Selecting a crystal by maximum zone-centre phonon frequency without LO shift from a set of crystals that contain barium

In this exercise we search among 14 crystals that contain barium for one whose maximum zone-centre phonon frequency without LO shift is 251.6 cm⁻¹ within 20.0 cm⁻¹. Each candidate is calculated in turn with PBEsol in SIESTA 5.4.2.

For each candidate, the bulk modulus has been calculated before, and we gather these values in the table below.

\begin{tabular}{lr}
\hline
candidate & bulk modulus (GPa) \\
\hline
BaNa2NCl (P4/mmm) & 32.15 \\
BaZrO3 (cubic perovskite) & 159.69 \\
BaNa2IN (P4/mmm) & 31.15 \\
Ba2TaAlO6 (Fm-3m) & 176.84 \\
Ba2ZrTaO6 (P4/mmm) & 177.45 \\
Ba2YBiO6 (Fm-3m) & 122.87 \\
Ba2TaAlO6 (P4/mmm) & 171.24 \\
Ba2TaRuO6 (Fm-3m) & 188.61 \\
Ba2YTaO6 (Fm-3m) & 148.85 \\
BaSrAl8 (Cmmm) & 54.97 \\
BaCd2P2 (P-3m1) & 59.14 \\
Ba2YNbO6 (Fm-3m) & 145.96 \\
RbBa2PCl2 (P-6m2) & 27.56 \\
Ba2SrO3 (P-3m1) & 82.84 \\
\hline
\end{tabular}

The search is guided by a trend seen in earlier results for crystals that contain barium. In these, the ones with a higher bulk modulus mostly have a higher maximum zone-centre phonon frequency without LO shift as well. We start with Ba2YNbO6, for which the calculation gives 806.1 cm⁻¹. The value lies above the target, so the next candidate should have a lower bulk modulus. We take RbBa2PCl2, with 27.56 GPa, and obtain 256.6 cm⁻¹. This time we obtain 256.6 cm⁻¹ for RbBa2PCl2, which meets the target after two runs.